This entry documents a search for the biaxial strain in the (001) plane at which Sr2Sb2S3O2 (C2/m) attains a mean nearest-neighbour distance of 2.333 Å (tolerance 0.002 Å), using PBEsol in VASP. Results exist for the settings -2.4, -1.2, 0, +1.2 and +2.4 % only. Intermediate settings were not computed.

The search begins at 0 %, where the result is 2.326 Å. As stretching a crystal usually moves its atoms apart, and the value obtained so far was too low, the search continued with +1.2 %. The result was 2.334 Å. This value lies within the tolerance of the target, and the search stops after two runs.